Adjusting the pressure to reach a target mean nearest-neighbour distance in Na3Sb (Pmm2)

At which pressure does the mean nearest-neighbour distance of Na3Sb (Pmm2) reach 3.13 Å? We allow a tolerance of 0.01 Å and find the answer with r2SCAN calculations in VASP. We cannot choose any setting we like here. The only ones we can run are 0, 1, 2 and 4 GPa.

To start, we run the calculation at 1 GPa. It gives 3.22 Å. The value so far is too high. We know that pressure usually brings the atoms closer together, so the next setting should lie on the side this points to. We try 2 GPa, which gives 3.18 Å. A linear estimate from the last two runs puts the target at about 3.3 GPa. The nearest setting we can use is 4 GPa, which gives 3.13 Å. This is close enough to the target of 3.13 Å, so the search ends after three runs.

The following table gathers the runs we have just walked through, from first to last.

```
pressure (GPa),mean nearest-neighbour distance (Å)
1,3.22
2,3.18
4,3.13
```